The mean nearest-neighbour distance of crystals of space group Cmcm and the search for a target value

For a set of 9 crystals of space group Cmcm, the task is to find one with a mean nearest-neighbour distance of 2.27 Å, within 0.02 Å. Candidates are calculated one by one with LDA in VASP 6.6.1.

For every candidate, the mean atomic mass is known beforehand, as shown below.

\begin{tabular}{lr}
\hline
candidate & mean atomic mass (u) \\
\hline
LiNb2O5 & 34.09 \\
B3P2N & 18.06 \\
Hf3Ni2Si3 & 92.14 \\
NbB & 51.86 \\
HfSi2 & 78.22 \\
LaSi6 & 43.92 \\
CuAgSe & 83.46 \\
La3NbO7 & 56.51 \\
CaHf2O5 & 59.63 \\
\hline
\end{tabular}

The choice was guided by earlier results for crystals of space group Cmcm, among which those with a higher mean atomic mass mostly also have a larger mean nearest-neighbour distance.

B3P2N is calculated first, with a result of 1.58 Å.

The result is below the target, so we choose a crystal with a higher mean atomic mass, namely HfSi2 (78.22 u). It gives 2.54 Å.

A straight line through the last two results suggests a mean atomic mass near 61.30 u. Of those remaining, CaHf2O5 (59.63 u) is closest, and it gives 2.03 Å.

We stopped after three runs because no untried candidate has a mean atomic mass between 59.63 u and 78.22 u. According to the results and the search rule, this is the range where the wanted crystal should lie. Among the computed crystals, CaHf2O5 was closest, at 2.03 Å.